Using PET-OMat-S in UPET 0.3.1, we work through 9 crystals that contain nickel, one at a time, in search of a Young's modulus of 123.4 GPa within 3.0 GPa. The table below collects the volume per atom of every candidate from earlier calculations.

| candidate | structure | volume per atom (Å³) |
|---|---|---|
| MnFeCoNi | Pmmn | 11.5 |
| Ni4PtSi2Ge | Pmm2 | 12.4 |
| TiNi2O4 | spinel | 10.6 |
| NiAg3 | P-6m2 | 16.0 |
| Fe3CoNi2P3 | Amm2 | 11.0 |
| ErNi4Re | F-43m | 13.5 |
| Fe2CoNi3Pd2 | Pmm2 | 12.3 |
| Al3NiCuIr | P4mm | 13.0 |
| Ni2AsP | C2/m | 13.4 |

The choice follows a trend from earlier results for crystals that contain nickel: where the volume per atom is larger, the Young's modulus is mostly lower.

The first candidate is MnFeCoNi, and its Young's modulus comes out as 141.6 GPa. The result is too high. A larger volume per atom points to Fe2CoNi3Pd2, with 12.3 Å³, and the calculation gives 202.0 GPa. With Fe2CoNi3Pd2, the search moves away from the target instead of toward it, so the volume per atom is not the only factor. To bring the result down, we take a crystal with a larger volume per atom, namely NiAg3 at 16.0 Å³. Its result is 90.5 GPa. To bring the result up, we take a crystal with a smaller volume per atom, namely ErNi4Re at 13.5 Å³. Its result is 123.0 GPa. This crystal is the one the search looks for, so it ends here.